## Search over share of Se replaced by S for a given lattice parameter b of Sb2Se3 (single layer)

The aim of this series of runs is to find the share of Se replaced by S at which the lattice parameter b of Sb2Se3 (single layer) reaches 6.940 Å, within 0.010 Å. Each run is a MACE-MPA-0 calculation in MACE. The settings available for runs are 0, 16.7, 66.7, 83.3 and 100 %, and each run uses exactly one of them.

The initial run is made at 0 % and gives 7.104 Å. The search began at one end of the settings, where the result turned out too high. Only one direction was left open after that, and the following run, at 66.7 %, gave 6.941 Å. The result falls within the tolerance around the target 6.940 Å, which ended the search after two runs.